Let's search 15 crystals of two elements for one whose Debye temperature comes to 163.4 K, within 20.0 K, calculating one candidate at a time with MACE-MPA-0 in MACE.

The table below lists the volume per atom of each candidate, known from earlier calculations.

| candidate | structure | volume per atom (Å³) |
|---|---|---|
| Cu5Pt | Cmmm | 12.70 |
| ZrC | rock salt | 13.22 |
| PtRu3 | Cu3Au type | 14.21 |
| MnS | rock salt | 16.75 |
| ScZn5 | P6/mmm | 15.96 |
| BP | zinc blende | 11.61 |
| ZrN | rock salt | 12.24 |
| TaNb | CsCl type | 18.27 |
| Ru3Sb | Pmmn | 14.96 |
| TiO2 | Pbca | 11.07 |
| Zr7Co6 | R-3m | 16.51 |
| PdSi | P2_13 | 14.15 |
| Al3Rh | Cu3Au type | 14.36 |
| Co3Ni | I4/mmm | 10.95 |
| TaW7 | Cmmm | 16.29 |

We can lean on earlier results here. For crystals of two elements, a larger volume per atom mostly comes with a lower Debye temperature.

Our first calculation is for ZrC, which comes to 750.2 K.

The value is too high. A crystal with a larger volume per atom is taken next, TaNb (18.27 Å³), and gives 163.7 K.

Here we have it: this crystal is the one we wanted.